This entry seeks the strain along [001] under uniaxial stress at which NbSn2 (Fddd) has a uniaxial stress of 3.51 GPa. A deviation of 0.30 GPa is accepted. The runs use PET-MAD-S 1.6 in UPET. Runs are available only at the following settings: -2.4, -1.2, +1.2 and +2.4 %.

Run one is at +1.2 %. It gives 1.57 GPa. The result up to now is too low. The relevant fact is that more stretching needs more tensile stress. This points toward +2.4 %. At +2.4 % the value is 3.39 GPa. The target is met at +2.4 %. The value there is 3.39 GPa. The search used two runs.